At what share of O replaced by S does the formation energy of Mg2ZnCdO4 (Pm) come to −1.92 eV/atom, within 0.05 eV/atom? This is settled by calculations with SIESTA 5.4.2 using LDA. Calculations are available only at 0, 25, 50, 75 and 100 %, so the answer has to be drawn from these settings.

The search begins at 0 %, where the result is −2.20 eV/atom. A value that is too low at the very end of the range leaves only the settings on one side to be tried, and the search accordingly moved to 50 %, where the result was −1.62 eV/atom. A straight line through the last two runs reaches the target at about 24 %, and the nearest available setting, 25 %, gives −1.91 eV/atom. This value is within the tolerance of the target, so no further runs were needed, and the search was complete after three runs.